The task is to identify which of 10 crystals of three elements has a formation energy of −0.17 eV/atom within 0.03 eV/atom. Candidates are calculated one after another with PBEsol, using the unnamed plane-wave code. The following table gives the known mean atomic mass of each candidate.

```
candidate  structure  mean atomic mass (u)
In7As5P2         R3m                  88.6
CdCu3O4           Pm                  45.9
AgGaS2          R-3m                  60.4
TiSiO4          P2_1                  23.3
HgZnTe2       P6_3mc                 130.3
Ga4Bi3Sb        I4mm                 128.4
NaMgP         P6_3mc                  26.1
WMoC2          P-6m2                  76.0
InRu2Pb3        Fmmm                 156.4
B3Sb2P        Cmc2_1                  51.2
```

Candidates were chosen with reference to earlier results for crystals of three elements, which show that a higher mean atomic mass mostly goes with a higher formation energy.

The first candidate is Ga4Bi3Sb, for which a formation energy of 0.04 eV/atom is obtained. Since the value is too high, the search moves to a lower mean atomic mass. For In7As5P2, with 88.6 u, −0.19 eV/atom is obtained. As this value lies within the tolerance of the target, the search among the crystals was concluded with this candidate.